The goal is a density of 6.82 g/cm³ for VFeC (P3m1), within 0.01 g/cm³, by adjusting the pressure. The runs below were done with PBEsol in VASP. Runs can be set up at 0, 2, 4 and 8 GPa, but not at any setting other than these.

At 0 GPa the result is 6.70 g/cm³. Here it helps to recall that pressure raises the density. The value is currently too low, so the next run uses 2 GPa and gives 6.76 g/cm³. A straight line through the last two runs reaches the target at about 4.0 GPa. The nearest available setting is 4 GPa, which gives 6.82 g/cm³. That counts as a match for the target, and the search is finished after three runs.

Here are all the runs described above, in the order they were made:

| pressure (GPa) | density (g/cm³) |
|---|---|
| 0 | 6.70 |
| 2 | 6.76 |
| 4 | 6.82 |